## Searching over the biaxial strain in the (001) plane to reach a target minimum optical phonon frequency for ZnCdO2 (P-4m2)

The task was to find the biaxial strain in the (001) plane that brought the minimum optical phonon frequency of ZnCdO2 (P-4m2) to 96.84 cm⁻¹, within 0.80 cm⁻¹. Each run was a PET-MAD-S 1.6 calculation done in UPET 0.3.1. We could only run calculations at -2.4, -1.2, 0, +1.2 and +2.4 %, so we limited the search to these settings.

We started at 0 % and got 101.32 cm⁻¹.

The value was above the target, but a single run did not show the direction to move in. We tried -1.2 % next and got 96.68 cm⁻¹. This met the target of 96.84 cm⁻¹ within the tolerance, so we stopped.